We're looking among 9 crystals of space group Fmm2 for one with a transverse speed of sound of 3.92 km/s, give or take 0.09 km/s. Each candidate is calculated with PET-OMat-S in UPET 0.3.1, one after the other. Each candidate's volume per atom is already known from earlier calculations, and the table shows them.

```json
[
  {"candidate": "ZrTa3Si2", "volume per atom (Å³)": 16.904},
  {"candidate": "W3Si5Ge", "volume per atom (Å³)": 13.950},
  {"candidate": "HfTa3Si2", "volume per atom (Å³)": 16.713},
  {"candidate": "TiTa3Si2", "volume per atom (Å³)": 16.009},
  {"candidate": "Ta3NbSi2", "volume per atom (Å³)": 16.291},
  {"candidate": "Na3SbSe2S2", "volume per atom (Å³)": 25.829},
  {"candidate": "Fe3NiB2", "volume per atom (Å³)": 8.995},
  {"candidate": "Al4Sb2AsP", "volume per atom (Å³)": 25.855},
  {"candidate": "AlCu2Sn3", "volume per atom (Å³)": 19.768}
]
```

The choice is guided by earlier results for crystals of space group Fmm2, in which a larger volume per atom mostly came with a lower transverse speed of sound.

For the first run we take HfTa3Si2 and get 2.86 km/s.

Too low. We go to a smaller volume per atom and take Fe3NiB2, whose volume per atom is 8.995 Å³. That gives 3.84 km/s.

That meets the target of 3.92 km/s within the tolerance, so this crystal is the answer. The search took two runs.